Matching a target mean nearest-neighbour distance within crystals that contain gold

Which of 8 crystals that contain gold has a mean nearest-neighbour distance of 2.644 Å within 0.010 Å? The mean nearest-neighbour distance is calculated with rSCAN in GPAW 26.7.0, one candidate at a time.

Known values of mean atomic mass for the candidates are given below.

```
candidate             mean atomic mass (u)
In2Au (antifluorite)                   142
Al2Au (antifluorite)                    84
AuSn2 (fluorite)                       145
AuPt (R-3m)                            196
AlAuN2 (R3m)                            63
AgAu2Sn (P-6m2)                        155
Ga2Au (antifluorite)                   112
AgAuPdSn (Pmn2_1)                      132
```

For crystals that contain gold, earlier results indicate that the mean nearest-neighbour distance is mostly larger where the mean atomic mass is higher. This guides the choice.

AlAuN2 comes first and gives 1.954 Å. A higher mean atomic mass should raise the result, so AgAu2Sn (155 u) is calculated next, giving 2.808 Å. Since the result is too high, we turn to a lower mean atomic mass and take AgAuPdSn (132 u). It gives 2.884 Å. The result for AgAuPdSn moved away from the target, against the rule of thumb, so the mean atomic mass is not all that counts. The search continues. A lower mean atomic mass should lower the result, so Ga2Au (112 u) is calculated next, giving 2.644 Å. This crystal matches the target of 2.644 Å within tolerance and is the one sought, found after four runs.